### A search for longitudinal speed of sound among crystals that contain barium

Among 11 crystals that contain barium, which one reaches a longitudinal speed of sound of 8.8 km/s, within 0.2 km/s? Calculations with r2SCAN in VASP 6.6.1 go through them one at a time. From previous calculations, the mean nearest-neighbour distance of every candidate is known. The table lists them.

| candidate | structure | mean nearest-neighbour distance (Å) |
|---|---|---|
| BaSrNbAlO6 | F-43m | 2.118 |
| BaNbO3 | cubic perovskite | 2.239 |
| Ba2MnTeO6 | Fm-3m | 2.158 |
| Ba3GeO | Pm-3m | 2.907 |
| BaPb2 | CdI2 type | 3.249 |
| Ba3SnO | Pm-3m | 2.959 |
| BaSi2 | P4_132 | 2.765 |
| Ba3PbO | Pm-3m | 2.993 |
| Ba2ZrTiO6 | Fm-3m | 2.183 |
| Ba2TiNbO6 | Fm-3m | 2.196 |
| BaB6 | Pm-3m | 1.953 |

Earlier results for crystals that contain barium show that those with a larger mean nearest-neighbour distance mostly have a lower longitudinal speed of sound, which helps guide the choice.

We start with BaPb2. Its longitudinal speed of sound comes out at 2.6 km/s. That is too low, so a crystal with a smaller mean nearest-neighbour distance is next: BaSrNbAlO6, whose mean nearest-neighbour distance is 2.118 Å. It gives 7.4 km/s. Too low, so the next pick has a smaller mean nearest-neighbour distance. That is BaB6, at 1.953 Å, and it comes out at 8.8 km/s. That matches 8.8 km/s closely enough, so this crystal is the one.